The question was which of these 10 crystals of space group I4/mmm that contain nickel has a Fermi velocity of 2.0 ×10⁵ m/s, give or take 0.1 ×10⁵ m/s. I ran the candidates one by one with PBE in SIESTA 5.4.2. Before these runs, the structures were relaxed with a different method, PBEsol.

These are the known mean atomic masses of the candidates:

```
candidate  mean atomic mass (u)
TaIn2Ni                     117
Fe2NiPt                      91
Fe2Ni                        57
MnGaNi2                      61
NiCu3                        62
TaGa2Ni                      95
TaAl2Ni                      73
TaNiGe2                      96
Ni2Pd                        75
Ni2Cu                        60
```

Among crystals of space group I4/mmm that contain nickel, a higher mean atomic mass mostly goes with a lower Fermi velocity. That guides the choice here. First up was NiCu3. The result was 5.6 ×10⁵ m/s. That is too high, so I picked a crystal with a higher mean atomic mass: TaIn2Ni, at 117 u. It gave 2.0 ×10⁵ m/s. That matches 2.0 ×10⁵ m/s within the tolerance. This is the one. It took two runs.